## Screening crystals of space group C2 to match a target volume per atom

In this example we had 13 crystals of space group C2 and wanted to find one with a volume per atom of 27.889 Å³, within 0.700 Å³. We calculated the volume per atom with PBE in SIESTA, one candidate at a time. The mean atomic mass of each candidate was known beforehand and is listed below.

<table>
<tr><th>candidate</th><th>mean atomic mass (u)</th></tr>
<tr><td>ZnCu4HgSi2Se8</td><td>75.51</td></tr>
<tr><td>ZnSi2SnO7</td><td>32.02</td></tr>
<tr><td>Li4ZrHfO6</td><td>32.79</td></tr>
<tr><td>Ti2SiGe3</td><td>56.95</td></tr>
<tr><td>CaZn2O3</td><td>36.47</td></tr>
<tr><td>Na4SiCS6</td><td>27.03</td></tr>
<tr><td>SiGe3S8</td><td>41.87</td></tr>
<tr><td>Al2GaIn2Sb5</td><td>96.21</td></tr>
<tr><td>Si2SnSe6</td><td>72.08</td></tr>
<tr><td>GaIn10Sn</td><td>111.39</td></tr>
<tr><td>SiGeSn2S8</td><td>49.55</td></tr>
<tr><td>SiGe2SnS8</td><td>45.71</td></tr>
<tr><td>Zn2SnO3</td><td>49.58</td></tr>
</table>

Among crystals of space group C2, a higher mean atomic mass had mostly gone together with a larger volume per atom in earlier results. This pattern helped us decide which candidate to try.

1. We started with SiGe2SnS8. Its volume per atom was 25.593 Å³.
2. This was too low, so next we chose a crystal with a higher mean atomic mass: Ti2SiGe3, whose mean atomic mass is 56.95 u. It gave 15.807 Å³.
3. The calculation for Ti2SiGe3 moved away from the target. This went against the rule of thumb, so the mean atomic mass did not tell the whole story. The search continued. Since the value was too low, the next candidate needed a higher mean atomic mass. We took GaIn10Sn (111.39 u), which gave 27.481 Å³.

The value lay within the tolerance, so this crystal was the one, and the search was complete after three runs.